Which of 15 crystals of space group I-4m2 has a Debye temperature of 369.34 K, within 20.00 K? Calculations in VASP with PBEsol answer this, one candidate after another. For each candidate, earlier calculations provide the mean nearest-neighbour distance. The table collects these values.

| candidate | mean nearest-neighbour distance (Å) |
|---|---|
| NbGaO4 | 1.96 |
| Mg3Hg2S5 | 2.48 |
| Al5SbAs4 | 2.49 |
| ZnCd2Se3 | 2.55 |
| Al3PN2 | 2.00 |
| HfSiGeSnO8 | 1.76 |
| Hg5SeS4 | 2.56 |
| Ti2SiGeO8 | 1.73 |
| InAu2Pd | 2.88 |
| Zn2BeSe3 | 2.35 |
| AlIn2Sb2As | 2.67 |
| HfPdRuSi2 | 2.45 |
| Ga3Sb2As | 2.57 |
| Be2Cd3Se4S | 2.42 |
| In2BP3 | 2.30 |

We use a rule from earlier results for crystals of space group I-4m2. In these crystals, the Debye temperature mostly falls as the mean nearest-neighbour distance rises. So a larger mean nearest-neighbour distance points to a lower Debye temperature.

The search begins with Ti2SiGeO8, which gives 698.85 K.

The value lies above the target. So the next candidate should have a larger mean nearest-neighbour distance. We take Zn2BeSe3, whose mean nearest-neighbour distance is 2.35 Å. The result is 314.48 K.

A straight line through the last two results puts the target at a mean nearest-neighbour distance of about 2.26 Å. Among the remaining candidates, In2BP3 comes nearest, at 2.30 Å. It gives 361.33 K.

The value meets the target of 369.34 K. The search ends with this crystal.